### Finding the share of Hg replaced by Mg that gives HgTe (zinc blende) the wanted density

Calculations with PET-OMat-S in UPET were used to determine the share of Hg replaced by Mg for which HgTe (zinc blende) reaches a density of 6.6 g/cm³, within 0.2 g/cm³. The available runs are restricted to 0, 25, 50, 75 and 100 %, and intermediate settings were not computed.

At 100 %, the starting point, the result is 3.7 g/cm³. With the first run at an extreme setting giving too low a value, there was only one way to go, and 75 % was run next, giving 4.6 g/cm³. The last two runs, joined by a straight line, suggest roughly 19 %, and the nearest setting we could use, 25 %, yields 6.5 g/cm³. This is within the tolerance, which ends the search after three runs.

The table below lists all runs described above, in the order in which they were made.

| share replaced (%) | density (g/cm³) |
|---|---|
| 100 | 3.7 |
| 75 | 4.6 |
| 25 | 6.5 |